# Tuning the minimum direct gap of Na2Mg2CS (P4mm) by biaxial strain in the (001) plane

We search for the biaxial strain in the (001) plane that brings the minimum direct gap of Na2Mg2CS (P4mm) to 1.564 eV ± 0.006 eV, using HSE06@PBE in GPAW 26.7.0. The calculations start from structures that had already been relaxed with PBEsol. No settings other than -1.5, -0.75, 0, +0.75 and +1.5 % can be run.

We start at 0 % and obtain 1.633 eV. The result is above the target. A run at +1.5 % shows which way to move, giving 1.567 eV. With the result this close to 1.564 eV, within the tolerance, no further runs are needed. The search took two runs.